Finding the strain along [001] under uniaxial stress at which Sb4Te5Se (C2/m) has the desired density

Calculations with PBE+D3(BJ), run in VASP 6.6.1, are used to find the strain along [001] under uniaxial stress that gives Sb4Te5Se (C2/m) a density of 6.501 g/cm³ within 0.005 g/cm³. Calculations are possible at 0, +1, +2 and +3 % and at no other settings.

A first run is made at 0 %. It gives 6.534 g/cm³. As stretching a crystal usually lowers its density, and the present result is too high, the setting +1 % lies on the appropriate side. Its run gives 6.500 g/cm³. The result lies within the tolerance of the target value, so the search is complete after two runs. An interpolation between the runs places the exact target of 6.501 g/cm³ at about +0.97 %.